The minimum direct gap of ZrBrN (single layer) depends on the biaxial strain in its plane, and PBEsol runs in GPAW are used to find where it reaches 1.88 eV, within 0.01 eV. Runs are available only at the following settings: -2, -1, 0, +1 and +2 %.

At 0 %, the first run yields 1.98 eV. Too high, but a single run cannot show which way to move. The second run, at −1 %, yields 2.06 eV. The last two runs define a straight line that meets the target at about +1.2 %. The nearest possible setting, +1 %, yields 1.92 eV. A straight line through the last two runs reaches the target at about +1.6 %. The nearest available setting is +2 %, which gives 1.87 eV. The result matches the target 1.88 eV within the tolerance, so no further runs are needed.